The question addressed here is at which strain along [0001] under uniaxial stress the mean nearest-neighbour distance of ZnTe (wurtzite) comes to 2.596 Å within 0.002 Å. Calculations with bond-order in LAMMPS provide the answer. Runs can be carried out at -3, -2, -1 and 0 %, and at no other setting.

At -1 %, the initial run gives 2.602 Å. The value obtained so far is too high. Since stretching a crystal usually moves its atoms apart, the next run uses -3 %, which gives 2.584 Å. A straight line through the last two runs reaches the target at about -1.7 %. The nearest available setting is -2 %, which gives 2.593 Å. The search concludes without success. The target of 2.596 Å lies between the values for the adjacent settings -2 % and -1 %, and both miss it by more than the tolerance. The closer value, 2.593 Å, belongs to -2 %. A linear estimate puts the required setting at about -1.7 %.